For Ta2NbVO8 (Cmm2), the task is to find the biaxial strain in the (001) plane at which the density equals 7.69 g/cm³ to within 0.02 g/cm³. The runs below are PBEsol calculations done in GPAW 26.7.0. You may choose only among -1, 0, +1 and +2 %, since no other settings can be run.

A first calculation at −1 % yields 7.79 g/cm³. To correct a value that is too high, we use the fact that stretching a crystal usually lowers its density. This leads to +1 %, and the run gives 7.64 g/cm³.

A straight line through the last two runs reaches the target at about +0.3 %. The nearest available setting is 0 %, which gives 7.72 g/cm³. Since 0 % and +1 % are neighbours and their results bracket 7.69 g/cm³ without either being close enough, no setting satisfies the tolerance. We report 0 % as the closest, with 7.72 g/cm³, and note that linear interpolation gives about +0.4 % for the target.

Here is an overview of all the runs, given in the same order as they were made.

```
strain (%)  density (g/cm³)
−1                     7.79
1                      7.64
0                      7.72
```